### Screening crystals of two elements by density

Which of these 10 crystals of two elements reaches a density of 5.29 g/cm³, to within 0.30 g/cm³? To find out, we run PW91 calculations in Quantum ESPRESSO 7.5, one crystal after another.

Each candidate's mean atomic mass is available from the outset and is listed below.

```
candidate    structure  mean atomic mass (u)
SnO2          P4_2/nmc                 50.24
RuOs           WC type                145.65
CaBr2         fluorite                 66.63
AgBr         rock salt                 93.89
CaCd         CsCl type                 76.24
PtS2              Pa-3                 86.40
SiO2          fluorite                 20.03
BaAu2           P6/mmm                177.09
HfC          rock salt                 95.25
BAs        zinc blende                 42.87
```

In earlier results for crystals of two elements, the density was mostly higher where the mean atomic mass was higher. We use that to pick the next candidate.

To begin, we calculate SnO2 and obtain 7.03 g/cm³. That is too high, so we move to a crystal with a lower mean atomic mass: SiO2, at 20.03 u. It gives 4.17 g/cm³. The last two results, joined by a straight line, point to a mean atomic mass near 31.86 u. Running BAs, whose mean atomic mass of 42.87 u is the nearest among those left, gives 5.09 g/cm³. Since the value is within the tolerance, this is the crystal the search was meant to find.